Our task is to find the strain along [0001] under uniaxial stress at which ScTlSe2 (R-3m) has a mean nearest-neighbour distance of 2.829 Å, within 0.001 Å. Calculations with PBEsol, run in VASP, will answer it. Only the settings -3.6, -2.4, -1.2 and 0 % are open to calculation, and no values in between can be tried.

The search opens with a run at 0 %, which gives 2.834 Å.

So far the value is too high. Physics gives a clear hint here: stretching a crystal usually moves its atoms apart. Following that hint, we move to -1.2 % and obtain 2.830 Å.

The search is finished, since this value is close enough to 2.829 Å. It took two runs.